Searching crystals that contain calcium for a wanted density

We looked for a crystal among 12 crystals that contain calcium whose density is 3.90 g/cm³, within 0.10 g/cm³, calculating one candidate at a time using PBE in VASP.

For each candidate the mean atomic mass is already known. It is listed here.

| candidate | structure | mean atomic mass (u) |
|---|---|---|
| CaMg4 | Pm-3m | 27.5 |
| CaZnBr4 | F-43m | 70.8 |
| CaB | C2/m | 25.4 |
| CaB | P-3m1 | 25.4 |
| CaC | CsCl type | 26.0 |
| CaSb2 | Pmmm | 94.5 |
| Ca3As | Im-3m | 48.8 |
| CaTi6 | Fm-3m | 46.8 |
| KCaLaFeO6 | F-43m | 37.0 |
| CaZrB2 | P4mm | 38.2 |
| CaAl4O | F-43m | 27.3 |
| CaHfH6 | Fm-3m | 28.1 |

For crystals that contain calcium, previous calculations suggest a simple rule: where the mean atomic mass is higher, the density is mostly higher. The next candidate is picked accordingly.

A first calculation for CaTi6 yields a density of 3.76 g/cm³. That is too low, so a crystal with a higher mean atomic mass comes next: Ca3As, with a mean atomic mass of 48.8 u. It gives 2.32 g/cm³. Here Ca3As moved the result away from the target, against expectation from the rule of thumb. The mean atomic mass alone does not settle it, and we go on. Since the value is too low, the next candidate should have a higher mean atomic mass. That is CaZnBr4, at 70.8 u, and it yields 3.83 g/cm³. The search is finished: this is the crystal that was sought, found after three runs.